At which pressure does Rb2SnCl6 (Fm-3m) reach a minimum direct gap of 2.12 eV, within 0.01 eV? We determine this by LDA calculations with ABINIT. Structural relaxation was done beforehand, with r2SCAN. For this question, only the settings 0, 0.5, 1, 1.5 and 2 GPa are open to us in the runs.

Run 1 is made at 0 GPa. Result: 2.29 eV.

Because the opening run was made at an extreme setting and already gave a value that is too high, the search can only move in one direction. We continue with 0.5 GPa, which yields 2.23 eV.

Drawing a straight line through the last two results, we expect the target near 1.42 GPa. The closest setting we can use is 1.5 GPa. It gives 2.16 eV.

A straight line through the last two runs reaches the target at about 2.07 GPa. The nearest available setting is 2 GPa, which gives 2.12 eV.

That is close enough to the target, and no further run is needed.